### Selecting from films with (100) faces by electron affinity

Candidates from 14 films with (100) faces are calculated one by one with HSE06 in the unnamed code until one has an electron affinity of 3.1 eV within 0.1 eV. The calculations use structures previously relaxed with PBEsol. The band gap of each candidate, known from earlier calculations, is listed below.

| candidate | crystal structure | film | band gap (eV) |
|---|---|---|---|
| SrCaTi2O6(100) | I-42m | 8.1 Å | 4.0 |
| PbO2(100) | Pbcn | 10.1 Å | 1.0 |
| Sr2SeO3(100) | – | 10 Å, Se at the surface | 2.7 |
| ZnBeGeSnP4(100) | I-4 | 13.5 Å | 0.5 |
| CdCu2SiTe4(100) | I-42m | 15.2 Å | 1.1 |
| Ca4As2O(100) | I4/mmm | 9.0 Å | 1.1 |
| Ba2Cu2O3(100) | – | 13 Å, Ba at the surface | 3.3 |
| Y2O3(100) | C2/m | 18.2 Å | 4.8 |
| AlGaInSb3(100) | Imm2 | 8.9 Å | 1.2 |
| SiO2(100) | P4_12_12 | 5.0 Å | 7.6 |
| PbClF(100) | P4/nmm | 8.1 Å | 4.9 |
| MgTe3(100) | P-42_1m | 3.9 Å | 1.6 |
| Sr2ZrHfO6(100) | I4/m | 5.7 Å | 4.9 |
| Cs3Rb3IBr2Cl3(100) | Cmm2 | 8.7 Å | 4.7 |

For films with (100) faces, earlier results indicate that the electron affinity is mostly smaller where the band gap is larger. This guides the choice.

1. The search begins with Ba2Cu2O3(100), with an electron affinity of 1.2 eV.
2. This is too low, so a crystal with a smaller band gap follows: CdCu2SiTe4(100) (1.1 eV), which gives 4.7 eV.
3. The straight line through the last two results reaches the target near a band gap of 2.1 eV. The nearest candidate left is MgTe3(100) (1.6 eV), with 3.7 eV.
4. Being too high, the result calls for a larger band gap. Sr2SeO3(100), with 2.7 eV, gives 3.1 eV.

This result is within tolerance of the target, so this is the crystal sought.